**Searching crystals of space group Cc for a chosen mean nearest-neighbour distance**

We have 8 crystals of space group Cc and want one whose mean nearest-neighbour distance is 2.279 Å, plus or minus 0.020 Å. One candidate at a time, we calculate it with PBEsol in VASP. The mean atomic mass of every candidate is known in advance, so here it is.

| candidate | mean atomic mass (u) |
|---|---|
| MgZnSiGeO6 | 29 |
| SiSe2 | 62 |
| Cu2HgPbSeS3 | 89 |
| Cd2PbS3 | 88 |
| Cu2SiSe3 | 65 |
| SiS2 | 31 |
| SiO2 | 20 |
| Zn4GeS6 | 48 |

For crystals of space group Cc, the mean atomic mass and the mean nearest-neighbour distance have mostly risen together in earlier results: a higher mean atomic mass, a larger mean nearest-neighbour distance. That tells us where to look next.

We start with Cu2SiSe3, and its mean nearest-neighbour distance comes out at 2.322 Å.

The value is above the target, so we move to SiSe2, with its lower mean atomic mass of 62 u. It gives 2.293 Å.

This is close enough to the target of 2.279 Å, so the search can stop with this crystal.